## The biaxial strain in the (001) plane at which FeNiGe2 (Pmc2_1) reaches a target volume per atom

For FeNiGe2 (Pmc2_1), we search for the biaxial strain in the (001) plane that brings the volume per atom to 13.21 Å³. A result within 0.02 Å³ counts as a match. The method is PET-OMat-S, and the program is UPET 0.3.1. The runs are limited to -2.25, -1.5, -0.75 and 0 %.

The first result, at 0 %, is 13.42 Å³. The result was too high, so the setting had to change. From physics, stretching a crystal usually gives it more volume. This points to -1.5 %, which gave 13.22 Å³. This is within the tolerance of the target, so the search ends.